Setting the band gap of Ge2SeS (Pmc2_1) through the number of layers

The task was to find, by calculation with rev-vdW-DF2 in VASP, the number of layers at which Ge2SeS (Pmc2_1) has a band gap of 1.321 eV within 0.030 eV. I should say that runs are possible at 1, 2, 3 and 4 layers and at nothing in between.

The first run, at 3 layers, gave 0.932 eV. This is below the target, but a single run doesn't show which way to move. A second run at 2 layers gave 1.123 eV. That is an improvement, but not yet enough, so the next setting was 1 layer, further in the same direction. It gave 1.309 eV. That meets the target within the tolerance, so there was no need to go further. In all, the search used three runs.